**Selection by density within a set of crystals of two elements**

This search covers 10 crystals of two elements. The target is a density of 8.97 g/cm³, within 0.20 g/cm³. AM05 calculations in SIESTA 5.4.2 are run for one candidate at a time.

The table below lists the mean atomic mass of each candidate, which is already known.

<table>
<tr><th>candidate</th><th>structure</th><th>mean atomic mass (u)</th></tr>
<tr><td>NaBi3</td><td>P6_3/mmc</td><td>162.48</td></tr>
<tr><td>Sc2O3</td><td>R-3c</td><td>27.58</td></tr>
<tr><td>Ga3Ni2</td><td>P-3m1</td><td>65.31</td></tr>
<tr><td>Ga2Se3</td><td>Imm2</td><td>75.27</td></tr>
<tr><td>Al2O3</td><td>R-3c</td><td>20.39</td></tr>
<tr><td>CuI</td><td>wurtzite</td><td>95.22</td></tr>
<tr><td>CuBr</td><td>zinc blende</td><td>71.72</td></tr>
<tr><td>CsI</td><td>CsCl type</td><td>129.91</td></tr>
<tr><td>MnS2</td><td>Pa-3</td><td>39.69</td></tr>
<tr><td>WSi2</td><td>Fddd</td><td>80.00</td></tr>
</table>

Earlier results indicate a rule for crystals of two elements. Those with a higher mean atomic mass mostly show a higher density. The search relies on this rule.

1. First, CuBr is calculated. The result is 5.26 g/cm³.
2. Too low, so we move to a higher mean atomic mass. The candidate is NaBi3, at 162.48 u. The calculation yields 8.94 g/cm³.

The tolerance is met by this crystal. The search took two runs in total.